## Matching a wanted maximum zone-centre phonon frequency without LO shift within a set of crystals of four elements

Among 9 crystals of four elements, we look for one with a maximum zone-centre phonon frequency without LO shift of 443 cm⁻¹, to within 20 cm⁻¹. Each candidate is calculated in turn with PBE+D3(BJ), using GPAW.

Earlier calculations give the mean nearest-neighbour distance of each candidate, as listed below.

| candidate | mean nearest-neighbour distance (Å) |
|---|---|
| Ga7InTe3Se5 (P3m1) | 2.531 |
| Li5GaTeN2 (P4/mmm) | 2.086 |
| WMoSe2S2 (P3m1) | 2.467 |
| ZrHf3Se2S6 (Pm) | 2.561 |
| Na4SrTe2F2 (P4/mmm) | 2.614 |
| HfSnSe3S (P3m1) | 2.654 |
| ScNbP2Cl2 (Pm) | 2.480 |
| Li2Be2SeC (P4mm) | 2.085 |
| Ga3InTe2Se2 (P3m1) | 2.580 |

Among crystals of four elements, a larger mean nearest-neighbour distance has mostly gone with a lower maximum zone-centre phonon frequency without LO shift in earlier results. We use this to decide which candidate to try. First we calculate Li5GaTeN2 and obtain 828 cm⁻¹. Since the value is too high, we pick a candidate with a larger mean nearest-neighbour distance. That is ScNbP2Cl2, at 2.480 Å, which yields 404 cm⁻¹. Treating the last two results as lying on a straight line, we expect the target near a mean nearest-neighbour distance of 2.444 Å. We take WMoSe2S2, whose mean nearest-neighbour distance of 2.467 Å is closest, and get 438 cm⁻¹. The search is complete after three runs, since this crystal meets the requirement.